Choosing the strain along [100] under uniaxial stress at which Si3Ge (P2/m) attains a required transverse strain

For Si3Ge (P2/m), which strain along [100] under uniaxial stress gives a transverse strain of -0.07 %, within 0.01 %? We answer this with calculations in GPAW 26.7.0, using PBE. The choice of settings is limited to -1, -0.5, +0.5 and +1 %, and no further values can be calculated.

The search starts at -1 %. The result there is 0.14 %. The current value is too high. It is known that a crystal that is stretched in one direction usually shrinks across it, so the appropriate next step is -0.5 %, for which the value is 0.07 %. A straight line through the last two runs reaches the target at about +0.50 %. The nearest available setting is +0.5 %, which gives -0.07 %. This is within the tolerance of the target, and the search is complete.

All of the runs set out above are collected in the following table, in the order in which they were made.

| strain (%) | transverse strain (%) |
|---|---|
| -1 | 0.14 |
| -0.5 | 0.07 |
| 0.5 | -0.07 |